Among 11 crystals of space group Fm-3m, a crystal with a mean nearest-neighbour distance of 2.261 Å, within 0.040 Å, was sought by calculating the mean nearest-neighbour distance of one candidate after another with PET-OMat-S in UPET.

The candidates are listed below together with their known mean atomic masses.

```
candidate	mean atomic mass (u)
Ca2TiSiO6	25.2
TiTl2AgF6	67.8
Ba2CaWO6	59.5
Rb2PtCl6	64.3
InAg6Sn	110.1
HfZnF6	44.7
Ba2YTaO6	64.1
Cs2LiSbI6	115.6
K3CoF6	29.0
Li6VBr2Cl6	31.0
CsK2GaCl6	49.4
```

In earlier results for crystals of space group Fm-3m, the mean atomic mass and the mean nearest-neighbour distance mostly rise together, and this relation guided which candidate came next.

The first candidate is InAg6Sn, whose mean nearest-neighbour distance comes out as 3.006 Å.

The value being too high, the search turns to Ba2CaWO6, which has a lower mean atomic mass (59.5 u). Its calculated value is 2.204 Å.

A linear estimate from the two latest results places the target near a mean atomic mass of 63.1 u. The nearest remaining crystal is Ba2YTaO6 (64.1 u), which yields 2.238 Å.

Its result meets the target of 2.261 Å within the tolerance, which identifies it as the crystal sought.